At which strain along [0001] under uniaxial stress does the volume per atom of Zr (hcp) reach 23.408 Å³, within 0.006 Å³? Calculations with PBE in SIESTA are used to answer this. Calculations are available at -0.5, 0, +0.5 and +1 % and at no other settings.

A first calculation is made at 0 % and returns 23.451 Å³. With the current result too high, the next step follows from the fact that stretching a crystal usually gives it more volume. That step is -0.5 %, and its value is 23.407 Å³. This lies within the tolerance of the target, and the search ends after two runs. By interpolation between the runs, a value of exactly 23.408 Å³ lies at about -0.489 %.